The question addressed here is which pressure yields a lattice parameter a of 4.440 Å for TiH2 (fluorite), within 0.002 Å. It is answered by BLYP calculations in Quantum ESPRESSO. Runs can be carried out at 0, 1.5, 3 and 4.5 GPa and at no other settings.

Starting at 0 GPa, the calculation yields 4.474 Å. The last value was found to be too high. This points to the side of 3 GPa, because pressure usually shortens the lattice parameters, and a value of 4.441 Å was obtained with that setting. The result therefore agrees with the target of 4.440 Å within the tolerance, so no further runs were made. In total, two runs were required.